**Finding the pressure that gives Co3NiSi4 (R3) the wanted lattice parameter a**

The aim here is to find the pressure at which Co3NiSi4 (R3) has a lattice parameter a of 6.2006 Å, within 0.0020 Å. The calculations use r2SCAN in VASP 6.6.1. Keep in mind that results exist only at 0, 1.5, 3 and 6 GPa.

The search begins at 0 GPa, with a result of 6.2123 Å. The value so far is too high. Since pressure usually shortens the lattice parameters, the next setting to try is 3 GPa, which gives 6.1872 Å.

Going by a straight line through the last two runs, the target should be at about 1.4 GPa. Running at the nearest setting, 1.5 GPa, gives 6.1996 Å. It is within the tolerance, so the search is done after three runs.